We search 9 crystals that contain molybdenum for a density of states near the Fermi level of 0.239 states/eV per atom, within 0.020 states/eV per atom, calculating one candidate at a time with HSE06 in VASP. r2SCAN supplies the relaxed structures on which these calculations rest.

Our starting point is the mean atomic mass of each candidate, listed below.

| candidate | mean atomic mass (u) |
|---|---|
| TiMo (Cmmm) | 71.9 |
| TiMoN2 (R-3m) | 43.0 |
| VMo (Cmmm) | 73.4 |
| MoP (Pnma) | 63.5 |
| Ba2WMoO6 (Fm-3m) | 65.0 |
| Cr2Mo2C3 (C2/m) | 47.4 |
| Ti2RuMo2 (I4/mmm) | 77.7 |
| TiMoC2 (R-3m) | 42.0 |
| MoSe2 (rutile) | 84.6 |

The choice follows a trend seen in earlier results for crystals that contain molybdenum. Those with a higher mean atomic mass mostly have a higher density of states near the Fermi level. The first candidate is Ti2RuMo2. It gives 0.366 states/eV per atom. Too high. A lower mean atomic mass should help, so we try TiMo (71.9 u) and get 0.827 states/eV per atom. Contrary to the rule of thumb, TiMo takes us further from the target. Clearly, the mean atomic mass is not all that counts. We need a lower value, so we choose TiMoC2, with a lower mean atomic mass of 42.0 u. Its result is 0.250 states/eV per atom. The result lies within the tolerance of the target, which makes this the crystal we seek.